The question here is which of 13 crystals that contain hafnium has a formation energy of -2.5474 eV/atom to within 0.0600 eV/atom. We calculate the formation energy candidate by candidate with SevenNet-l3i5+D3(BJ), using SevenNet 0.13.0. The following table collects the volume per atom for each candidate, as obtained in earlier calculations.

<table>
<tr><th>candidate</th><th>volume per atom (Å³)</th></tr>
<tr><td>HfSeS (P-3m1)</td><td>23.0</td></tr>
<tr><td>ZrHfO4 (Pmmn)</td><td>11.3</td></tr>
<tr><td>HfTiBr8 (P2)</td><td>30.7</td></tr>
<tr><td>RbHf2AlS6 (P4/mmm)</td><td>24.9</td></tr>
<tr><td>ZrHfS4 (P2/m)</td><td>21.9</td></tr>
<tr><td>NaHfNbPbO6 (F-43m)</td><td>13.4</td></tr>
<tr><td>SrHfS3 (P4mm)</td><td>24.2</td></tr>
<tr><td>Ba2Hf7Se16 (R-3)</td><td>25.5</td></tr>
<tr><td>Mg2ZrHfO6 (P4/mmm)</td><td>13.6</td></tr>
<tr><td>SrHfSe3 (P4mm)</td><td>27.9</td></tr>
<tr><td>Mg2HfTiO6 (Pmm2)</td><td>13.1</td></tr>
<tr><td>Zr2HfSe6 (C2/m)</td><td>24.7</td></tr>
<tr><td>HfPbO3 (P4mm)</td><td>14.3</td></tr>
</table>

In earlier results for crystals that contain hafnium, candidates with a larger volume per atom mostly also had a higher formation energy, so we let the volume per atom steer the search.

For HfTiBr8, the first candidate, we obtain -1.5150 eV/atom. Being above the target, this calls for a candidate with a smaller volume per atom. ZrHfS4, at 21.9 Å³, gives -1.6632 eV/atom. The value lies above the target, so we move to Mg2ZrHfO6, whose smaller volume per atom of 13.6 Å³ should help. It gives -2.5545 eV/atom. This is close enough to -2.5474 eV/atom to satisfy the tolerance, and we take this crystal as the result.